Using PBEsol in GPAW 26.7.0, I searched for the biaxial strain in the (11-20) plane at which K2PtC2 (P-3m1) has a volume per atom of 23.577 Å³, within 0.070 Å³. Keep in mind that calculations could only be done for 0, +1.5, +3 and +4.5 %.

A first run at 0 % yields 23.173 Å³. So far the result is too low, and stretching a crystal usually gives it more volume. That points to +3 %, and running it gave 24.063 Å³. Drawing a straight line through the last two points puts the target near +1.4 %. At +1.5 %, the closest setting available, the result is 23.617 Å³. That is within tolerance of the target, so the search stops here.

If you want to check the numbers, every run is in the table below, in the order of the steps above.

| strain (%) | volume per atom (Å³) |
|---|---|
| 0 | 23.173 |
| 3 | 24.063 |
| 1.5 | 23.617 |